### Biaxial strain in the (001) plane and the minimum direct gap of SnPbO2 (P4/nmm)

At which biaxial strain in the (001) plane does the minimum direct gap of SnPbO2 (P4/nmm) come to 2.057 eV, within 0.001 eV? The question is addressed by calculations with r2SCAN, carried out in VASP 6.6.1. The calculations start from structures previously relaxed with PBE+D3(BJ). Because the runs were restricted to -1.6, -0.8, 0, +0.8 and +1.6 %, intermediate settings are not considered here.

The first run, at 0 %, gives 2.009 eV.

A second run at +1.6 % serves to find the direction, as the first value is too low. This run yields 2.059 eV.

Since the results at 0 % and +1.6 % bracket the target, +0.8 %, which lies between them, is tried next and yields 2.057 eV.

With this value inside the tolerance, no further runs are needed.